Searching among films with (11-20) faces for a chosen ionisation energy

This search asks which of 12 films with (11-20) faces reaches an ionisation energy of 5.89 eV, with a tolerance of 0.05 eV. The calculations use HSE03 in VASP and treat the candidates one by one. The geometry of each crystal was taken from a previous relaxation, which used PBE as its method.

We can draw on earlier calculations here, since they give the band gap of every candidate. The table that follows summarizes them.

| candidate | crystal structure | film | band gap (eV) |
|---|---|---|---|
| BeSe(11-20) | wurtzite | 11.0 Å | 3.815 |
| LaAuO2(11-20) | R-3m | 3.9 Å | 4.001 |
| AlGa2SbP2(11-20) | P3m1 | 8.1 Å | 1.408 |
| ZnCdO2(11-20) | P3m1 | 6.9 Å | 1.994 |
| AlN(11-20) | wurtzite | 9.4 Å | 3.948 |
| RbAsF6(11-20) | R-3 | 11.7 Å | 7.034 |
| Al2In2P3N(11-20) | – | 8 Å, N at the surface | 1.377 |
| LiCuHBr(11-20) | R3m | 7.5 Å | 3.659 |
| Pb2SeS(11-20) | R-3m | 4.3 Å | 2.135 |
| CdHgTeSe(11-20) | – | 9 Å, Te at the surface | 1.719 |
| Al2AsP(11-20) | R3m | 7.9 Å | 1.773 |
| SiC(11-20) | P-6m2 | 6.2 Å | 1.233 |

A helpful pattern comes from earlier results for films with (11-20) faces: when the band gap is larger, the ionisation energy is mostly higher too. We use this to decide where to look.

The first candidate is RbAsF6(11-20), and the calculation gives an ionisation energy of 11.00 eV.

The result is too high. Following our rule, we turn to AlGa2SbP2(11-20), which has a smaller band gap of 1.408 eV, and obtain 5.32 eV.

From a linear estimate based on the last two results, the target lies at a band gap of about 1.973 eV. Among those left, ZnCdO2(11-20) is nearest (1.994 eV) and gives 6.65 eV.

A linear estimate from the last two results gives a band gap of about 1.659 eV. The closest remaining candidate is CdHgTeSe(11-20), at 1.719 eV. The result is 5.79 eV.

The result is too low. Following our rule, we turn to Al2AsP(11-20), which has a larger band gap of 1.773 eV, and obtain 5.90 eV.

That is close enough to 5.89 eV, which makes this crystal the one we wanted. We needed five runs to find it.